This search concerns Mg4Zn3O7 (C2/m). We want its lattice parameter b to come to 4.3212 Å, within 0.0100 Å, by choosing the share of Zn replaced by Cd. Each setting is calculated with r2SCAN+rVV10 in the unnamed code. The runs are limited to 0, 33.3, 66.7 and 100 %.

A first run at 0 % gives 4.2164 Å.

The first run was made at an extreme setting. Its result was too low. That leaves only the settings on one side. The next choice is 66.7 %, which gives 4.3864 Å.

The last two runs give a linear estimate of about 41 %. The nearest available setting is 33.3 %. There we get 4.3148 Å.

The value lies within the tolerance. We stop after three runs.